Among 8 crystals that contain boron, the search is for a crystal with a minimum direct gap of 4.3 eV, allowing 0.1 eV. Each candidate's minimum direct gap is computed in turn with PBEsol in FLEUR MaX-R8.1. The crystal structures used here had previously been relaxed with PBE. The mean atomic mass is already known for each candidate and is listed in the following table.

```
candidate	mean atomic mass (u)
B3SbAs2 (Imm2)	50.67
B4P3N (P-43m)	18.77
B3SbP2 (Imm2)	36.02
Al3BN4 (P-43m)	18.47
BP (zinc blende)	20.89
BAs (zinc blende)	42.87
BN (zinc blende)	12.41
ScInBN3 (P-3m1)	35.43
```

Among crystals that contain boron, previous calculations indicate that a higher mean atomic mass usually goes with a smaller minimum direct gap. This trend informs which candidate to examine next.

1. Beginning with B3SbP2, the minimum direct gap is found to be 0.7 eV.
2. The last result lies below the target, which points to a crystal with a lower mean atomic mass. Al3BN4, at 18.47 u, produces 3.2 eV.
3. Since the value is too low, the next candidate should have a lower mean atomic mass. BN, with 12.41 u, gives 8.7 eV.

After three runs, the search closes without a match. Taken together with the rule that guided it, the results point to a crystal whose mean atomic mass lies between 12.41 u and 18.47 u, yet none of the remaining candidates falls in that range. The nearest result was that of Al3BN4, at 3.2 eV.